The task is to find, among 14 crystals that contain magnesium, a crystal whose Debye temperature is 219 K within 10 K. Each candidate is calculated in turn with PBEsol, using VASP 6.6.1.

Earlier calculations have provided the volume per atom for every candidate. These are collected in the following table.

```
candidate    structure  volume per atom (Å³)
BaMgC2O6          R-3m                 12.00
MgCdSn2O6           R3                 12.13
MgZn5Te6          P3m1                 28.79
Ca2MgSe3         P-3m1                 23.57
Cs2MgS2O6         R-3m                 16.59
SrMgSe2         P4/mmm                 25.72
MgPt           WC type                 15.81
MgGeO2            R-3m                 11.24
MgGeSbAs    I2_12_12_1                 27.69
Mg7ZnSe8          Cmmm                 20.00
MgCu3O4          Pm-3m                  9.15
MgZnO2            Cmmm                 12.39
Mg2GaCuSe4       I-42m                 23.76
Mg2AlAuTe4       I-42m                 31.34
```

In earlier results for crystals that contain magnesium, those with a larger volume per atom have mostly had a lower Debye temperature, so we choose candidates with this in mind.

Take Mg2AlAuTe4 first. Its calculated Debye temperature is 177 K. Since the value is too low, we choose MgZn5Te6, with a smaller volume per atom of 28.79 Å³, and obtain 215 K. This is the crystal we were looking for, so the search ends here.